**Target transverse strain of Co2Pd (CdI2 type): scan over strain along [0001] under uniaxial stress**

The question was at which strain along [0001] under uniaxial stress the transverse strain of Co2Pd (CdI2 type) would come to -0.26 %, with a tolerance of 0.05 %. Calculations with MEAM in LAMMPS were used to answer it. Runs were limited to -1.5, -0.75, +0.75 and +1.5 %, and the answer was sought among these settings only.

A first run was made at -1.5 %. It gave 0.57 %.

Because a crystal that is stretched in one direction usually shrinks across it, a value that was too high pointed towards +0.75 %. The run at +0.75 % gave -0.26 %.

This was close enough to the target, and we stopped the search at that point.